Which of these 14 crystals of space group Imm2 has a minimum direct gap of 1.04 eV, give or take 0.05 eV? One candidate at a time, PBE calculations in GPAW 26.7.0 answer that. For the structures themselves, a prior relaxation with PBEsol was used.

Below is the mean atomic mass of each candidate, which is known in advance.

```
candidate   mean atomic mass (u)
Cd4HgTe5                   128.8
AlGaTlP3                    65.7
Al4GaSb5                    78.6
Si5Sn                       43.2
Ge2SnC3                     50.0
AlGa2Sb2As                  80.8
In5As2P3                    81.7
ZnCd2Se3                    87.9
Al2GaSb2As                  73.7
AlIn2AsP2                   65.6
Ga5As2P3                    59.1
Si4GeSn                     50.6
ScAlInN3                    38.1
Al5As2P3                    37.8
```

The choice is guided by a trend seen in earlier results for crystals of space group Imm2: a higher mean atomic mass mostly goes with a smaller minimum direct gap. Starting with Cd4HgTe5, the result is 0.43 eV. Since the result is below the target, I picked ZnCd2Se3, with a lower mean atomic mass of 87.9 u, and got 0.74 eV. Drawing a straight line through the last two points, the target sits near a mean atomic mass of 48.3 u. The closest remaining candidate is Ge2SnC3 at 50.0 u, which gives 1.63 eV. A straight line through the last two results puts the target at a mean atomic mass of about 75.1 u. Of those left, Al2GaSb2As comes nearest (73.7 u), and it gives 0.59 eV. From a linear estimate, the target should be near a mean atomic mass of 63.4 u. Among the remaining crystals, AlIn2AsP2 (65.6 u) is closest and gives 1.07 eV. Close enough: this is the crystal that was wanted.